How the biaxial strain in the (0001) plane controls the Fermi velocity of AlNi (R-3m)

Using FLEUR MaX-R8.1 and PBEsol, we look for the biaxial strain in the (0001) plane at which the calculated Fermi velocity of AlNi (R-3m) equals 6.40 ×10⁵ m/s, allowing a deviation of 0.01 ×10⁵ m/s. The structures entering these calculations come from an earlier relaxation with PBE. You are limited to the settings -0.8, 0, +0.8 and +1.6 %, and no runs can be made at values in between.

The first calculation, at 0 %, yields 6.24 ×10⁵ m/s. The result falls short of the target. To find out which way to move, we need a second run, at +0.8 %, and this one gives 6.33 ×10⁵ m/s. Fitting a straight line through the last two runs, we expect the target at about +1.42 %, so the next run is at +1.6 %, the nearest possible setting. It gives 6.40 ×10⁵ m/s. This meets the target of 6.40 ×10⁵ m/s within the tolerance, and the search is complete.